The task is to find out at which pressure the density of Zr3HfN4 (P-3m1) equals 8.976 g/cm³, within 0.020 g/cm³, using calculations with MACE-MPA-0 in MACE. Only the settings 0, 4, 8 and 12 GPa can be used for the runs, so we have to pick from this list.

For a start, we try 0 GPa, which gives 8.707 g/cm³. The current result is too low. We can use what we know, namely that pressure raises the density, to pick 4 GPa as the next setting. It gives 8.850 g/cm³.

A linear estimate based on the last two runs points to about 7.5 GPa. At 8 GPa, the nearest available setting, the result is 8.985 g/cm³. Good, that lies within the tolerance of the target value. The search ends here.

The table below lists every run described above, in the order in which it was made.

| pressure (GPa) | density (g/cm³) |
|---|---|
| 0 | 8.707 |
| 4 | 8.850 |
| 8 | 8.985 |